From a set of 10 crystals of three elements, a crystal with a maximum zone-centre phonon frequency without LO shift of 776.60 cm⁻¹, within 30.00 cm⁻¹, is to be found by successive r2SCAN+D3(BJ) calculations with the unnamed code.

The mean nearest-neighbour distance of each candidate, as known from earlier calculations, is listed in the following table.

```
candidate          mean nearest-neighbour distance (Å)
LaLuO3 (P-6m2)                                    2.29
HfSiO4 (I4_1/amd)                                 1.70
GaCuO2 (P6_3/mmc)                                 1.88
ZrSiO4 (I4_1/amd)                                 1.71
WTeSe (P-6m2)                                     2.63
ZrNb3S8 (P-3m1)                                   2.49
MoTeSe (P-6m2)                                    2.62
PaYO4 (I4_1/amd)                                  2.30
MgTiO3 (R3c)                                      1.89
Sn3SeS5 (R3)                                      2.58
```

The choice of candidates is guided by earlier results for crystals of three elements, in which those with a larger mean nearest-neighbour distance mostly show a lower maximum zone-centre phonon frequency without LO shift.

The first candidate, ZrNb3S8, yields a maximum zone-centre phonon frequency without LO shift of 388.09 cm⁻¹. The value falls short of the target, so a candidate with a smaller mean nearest-neighbour distance is chosen. For MgTiO3 (1.89 Å), 803.52 cm⁻¹ is obtained. A value of 803.52 cm⁻¹ is obtained for MgTiO3, which meets the target of 776.60 cm⁻¹, and the search is concluded after two runs.